The question here is what biaxial strain in the (0001) plane brings the strain normal to the plane of GaBO3 (R-3c) to -1.783 %, to within 0.200 %. Calculations with r2SCAN in VASP answer it. For this check, the available settings are -2.4, -1.2, +1.2 and +2.4 %, so the answer has to come from one of those.

Starting at -2.4 % gives 1.954 %. A crystal that is stretched in a plane usually gets thinner across it. Given that the value is too high, +1.2 % is the sensible next setting, and it gives -0.931 %. A linear estimate gives about +2.3 %. The closest available setting is +2.4 %, with -1.785 %. That is within the tolerance, so the search stops here.